The aim is the biaxial strain in its plane that brings the ionisation energy of Ga5InTe6 (single layer) to 4.862 eV within 0.020 eV. The calculations use LDA in GPAW. Structural relaxation had been carried out with r2SCAN before the present calculations. Calculations are available only at -2.4, -1.2, 0, +1.2 and +2.4 %.

A first run at 0 % returns 5.049 eV. The value is too high. One run cannot indicate the direction, so we add a second run at -1.2 %, which gives 4.965 eV.

A straight line through the two most recent points meets the target near -2.7 %. The run at -2.4 %, the nearest possible setting, yields 4.874 eV. This result lies within the tolerance, which ends the search after three runs.